Searching among crystals that contain nickel for a given density

The task is to find, among 12 crystals that contain nickel, a crystal whose density is 8.7 g/cm³ within 0.2 g/cm³. Each candidate is calculated in turn with SCAN, using GPAW 26.7.0. The mean atomic mass of each candidate is already known and is given in the table below.

\begin{tabular}{lrr}
\hline
candidate & structure & mean atomic mass (u) \\
\hline
In3Ni2 & P-3m1 & 92.37 \\
Ga3Ni2 & P-3m1 & 65.31 \\
TiNiSi & half-Heusler & 44.88 \\
NiMo3 & Cu3Au type & 86.64 \\
NiSi2 & fluorite & 38.29 \\
CsKNiF6 & F-43m & 38.30 \\
NiSe & NiAs type & 68.83 \\
TiNiSn & half-Heusler & 75.09 \\
ZrInNi2 & Heusler & 80.86 \\
LiNiO2 & R-3m & 24.41 \\
LiGa2Ni & Heusler & 51.27 \\
ZnNi3C & Pm-3m & 50.69 \\
\hline
\end{tabular}

For crystals that contain nickel, earlier results indicate that the density is mostly higher where the mean atomic mass is higher. We let this steer the search.

1. We begin with NiSi2, and its density is found to be 4.9 g/cm³.
2. The result is below the target. The next candidate should have a higher mean atomic mass, and ZrInNi2, at 80.86 u, gives 8.8 g/cm³.

ZrInNi2 meets the target with 8.8 g/cm³, after two runs.